**Picking a crystal with a given extinction coefficient at 589 nm from crystals with the cubic perovskite structure that contain oxygen**

Which of these 11 crystals with the cubic perovskite structure that contain oxygen reaches an extinction coefficient at 589 nm of 2.382 (within 0.040)? We check one candidate after another with PBEsol calculations in VASP 6.6.1. Earlier calculations give the band gap for each candidate:

| candidate | band gap (eV) |
|---|---|
| MoPbO3 | 0.000 |
| PbZrO3 | 2.325 |
| SrTiO3 | 1.813 |
| KTaO3 | 2.081 |
| PbTiO3 | 1.556 |
| SrGeO3 | 0.177 |
| LaInO3 | 1.944 |
| BaMoO3 | 0.000 |
| GdGaO3 | 1.703 |
| CaTiO3 | 1.857 |
| NbPbO3 | 0.000 |

Earlier results for crystals with the cubic perovskite structure that contain oxygen show that those with a larger band gap mostly have a lower extinction coefficient at 589 nm. We use that to pick the next candidate.

The first candidate is CaTiO3, and its extinction coefficient at 589 nm comes out as 0.001. That is too low, so we pick a crystal with a smaller band gap next: MoPbO3, whose band gap is 0.000 eV. It gives 2.364. This crystal meets the target of 2.382 within the tolerance, and the search ends.